# Which of the sheets that contain chlorine reaches a given electron affinity

The question here is which of 8 sheets that contain chlorine reaches an electron affinity of 2.52 eV, within 0.10 eV. Candidates are calculated one after the other with HSE06@PBE, using GPAW 26.7.0. The geometries were not relaxed with the method used for the values here, but with PBE+D3(BJ). The following table collects the band gap of the candidates, as found in earlier calculations.

| candidate | form | band gap (eV) |
|---|---|---|
| AlClO | 2 layers | 7.33 |
| Bi2BrClO2 | single layer | 3.54 |
| CaCl2 | turned 180°, Cl over Cl | 7.27 |
| Li2ReCl6 | single layer | 2.92 |
| YCl3 | 2 layers | 6.41 |
| ZnCl2 | 4 layers | 5.78 |
| MgZnCl4 | 4 layers | 5.91 |
| Re3S4Cl | 2 layers | 2.10 |

Within sheets that contain chlorine, previous results show an opposite trend between the two properties: as the band gap increases, the electron affinity mostly decreases. The next candidate is chosen with this in mind.

The search begins with CaCl2, which gives 1.80 eV.

The last result is too low, so a crystal with a smaller band gap is next: ZnCl2, whose band gap is 5.78 eV. It gives 3.09 eV.

Drawing a straight line through the last two points gives a band gap of roughly 6.44 eV for the target, and the nearest remaining candidate, YCl3 (6.41 eV), yields 2.85 eV.

The closest result in this search was 2.85 eV, for YCl3. According to the results and the rule used to choose candidates, the wanted crystal would need a band gap between 6.41 eV and 7.27 eV. Among the candidates not yet tried, none lies in that range, so the search closes without a match.